## Finding the share of Ti replaced by Hf that gives Ti3VO8 (Cm) a chosen maximum atomic spin moment

Using PBE in VASP 6.6.1, we search for the share of Ti replaced by Hf at which the maximum atomic spin moment of Ti3VO8 (Cm) comes to 0.903 μB, allowing a deviation of 0.004 μB. The calculations cover only the settings 0, 33.3, 66.7 and 100 %.

The search opens with a run at 100 %. It yields 0.987 μB. With the first run at the outermost setting and its value too high, all remaining settings lie on a single side. The calculation therefore continues with 66.7 %, which yields 0.952 μB. A straight line through the last two runs reaches the target at about 20 %. The nearest available setting is 33.3 %, and it gives 0.946 μB. The direction is correct, yet the step falls short. The next run, at 0 %, lies further on and yields 0.901 μB. The value falls within the tolerance, which concludes the search.